This search varies the pressure for YSbTe4 (P-6m2). The target is a volume per atom of 33.0 Å³, give or take 0.3 Å³. The calculations use PBE in GPAW 26.7.0. We can run at 0, 1.5, 3 and 4.5 GPa. No other settings are possible.

We start at 3 GPa. The result is 31.2 Å³.
The current value is too low. The next setting follows from physics, because pressure lowers the volume per atom. We choose 0 GPa. It yields 34.0 Å³.
Drawing a straight line through the last two results gives about 1.1 GPa. The nearest setting we can use is 1.5 GPa. There the value is 32.4 Å³.
Between 0 GPa and 1.5 GPa the result passes the target of 33.0 Å³. Still, neither setting comes within the tolerance. We report 1.5 GPa, with 32.4 Å³, as the closest. The target would be reached at about 0.9 GPa on a straight line between them.

The runs appear below in the order in which they were carried out.

```
pressure (GPa)  volume per atom (Å³)
3                               31.2
0                               34.0
1.5                             32.4
```